Goal: find among 12 crystals of space group R32 a crystal whose minimum direct gap is 2.8 eV, within 0.2 eV. Each candidate was calculated separately with AM05 in Quantum ESPRESSO 7.5. The crystal structures had been relaxed with PBEsol before these calculations. We used the known mean atomic mass of the candidates, listed here.

```
candidate   mean atomic mass (u)
KBe2BO3F2                   17.1
LiBe2BO3F2                  13.5
BaHfAl2O6                   46.6
BaTiAl2O6                   33.5
CsBe2BO3F2                  27.5
RbBe2BO3F2                  22.3
YAl2GaO6                    30.9
YAl2InO6                    35.4
BaZrAl2O6                   37.9
MnZnO3                      33.7
LaYAl2O6                    37.8
BaAl2SnO6                   40.6
```

Among crystals of space group R32, a higher mean atomic mass had mostly gone with a smaller minimum direct gap in earlier results, and we chose candidates accordingly. For BaAl2SnO6, the first candidate, the result was 0.3 eV. Since the result was too low, we chose YAl2GaO6, with a lower mean atomic mass (30.9 u). Its result was 2.7 eV. It was within the tolerance, so this crystal was the one sought and the search stopped.